## Finding the biaxial strain in the (0001) plane that gives AlGaIn2O6 (R3) a target band gap

Which biaxial strain in the (0001) plane gives AlGaIn2O6 (R3) a band gap of 2.036 eV, within 0.010 eV? We address this with revPBE calculations in SIESTA. Calculations are available only at -3, -2, -1 and 0 %.

The initial setting is 0 %. It yields 1.749 eV.

At the edge of the available range, the first setting gives a value below the target. The search is thus restricted to one side. Setting -1 % is tried next and yields 1.855 eV.

A linear estimate from the last two runs points to about -2.7 %. We run the closest available setting, -3 %. This yields 2.031 eV.

This agrees with the target within the tolerance, and the search ends.